The target is a lattice parameter a of 5.655 Å for MnCoSi (Pnma), within 0.010 Å, and the setting to find is the share of Co replaced by Ir. The runs used LDA in VASP. The available settings for runs are 0, 25, 50, 75 and 100 %, and no others.

At 0 %, the first run gives 5.495 Å. With the first run at the limit of the range giving a value that was too low, every remaining setting lies on one side of it. Next in line was 50 %, which gave 5.654 Å. The result is within the tolerance. The search is finished after two runs.